# Search over biaxial strain in the (010) plane for the wanted minimum direct gap of Al2GaN3 (Cm)

This part of the work searches over biaxial strain in the (010) plane for Al2GaN3 (Cm) until its minimum direct gap matches 3.30 eV to within 0.02 eV, using PBEsol calculations in Quantum ESPRESSO. The available settings are -1.5, -0.75, 0, +0.75 and +1.5 %, and nothing in between can be run.

At -1.5 %, the starting point, the result is 3.40 eV. A value that is too high from the very end of the range narrows things down to one side. Our next run therefore used 0 %, and it returned 3.31 eV. At 0 % we get 3.31 eV, close enough to 3.30 eV, and the search ends after two runs.